Calculations with PBEsol in VASP were used to determine the biaxial strain in the (010) plane at which the in-plane stress of Nb2Al3CuRu4 (Amm2) reaches 2.89 GPa, within 0.50 GPa. No settings other than -1.6, -0.8, +0.8 and +1.6 % were considered in the calculations.

The search is started at +1.6 %, where 4.82 GPa is obtained. The next run used +0.8 %, which gave 2.56 GPa. This setting was chosen on the side indicated by physics, since more stretching needs more tensile stress and the preceding value was too high. The deviation from the target is within the tolerance. The search was therefore closed.